The aim is to find which of 12 crystals that contain germanium has a bulk modulus of 55.0 GPa, within 2.0 GPa. The bulk modulus is calculated with LDA in CP2K, one candidate at a time.

The formation energy of each candidate is already known from earlier calculations and is listed in the table below.

```
candidate	formation energy (eV/atom)
GeTe (Pnma)	-0.0580
Ge3SnTe4 (C2/m)	-0.0959
GeSn2C (P3m1)	0.7268
Ge4TeSe3 (R3m)	-0.1635
SiGe3 (P-4m2)	0.0114
GeSnTe2 (Pm)	-0.1356
GeSnBi2Te5 (R3m)	-0.1596
Ge2SnS3 (Cm)	-0.3771
GeSnTeSe (R3m)	-0.2203
GaInGe2Te6 (P312)	-0.1414
SiGe9 (R3m)	0.0089
GeBi2Se4 (R-3m)	-0.0783
```

In earlier results for crystals that contain germanium, candidates with a higher formation energy have mostly had a higher bulk modulus. This is used here to narrow the choice.

1. Starting with SiGe3, we obtain 79.7 GPa.
2. As the result exceeds the target, we turn to a crystal with a lower formation energy, namely Ge2SnS3 (-0.3771 eV/atom), which yields 49.2 GPa.
3. A straight line through the last two results puts the target at a formation energy of about -0.3032 eV/atom. Of the crystals left, GeSnTeSe comes nearest (-0.2203 eV/atom), and it gives 45.8 GPa.
4. Against the rule of thumb, GeSnTeSe gave a value further from the target. The formation energy alone does not decide the outcome, and the search goes on. To raise the value toward the target, we move to a higher formation energy with GeBi2Se4, whose formation energy is -0.0783 eV/atom. Its result is 56.9 GPa.

Its result matches the target of 55.0 GPa within the tolerance, so the search stops after four runs with this crystal.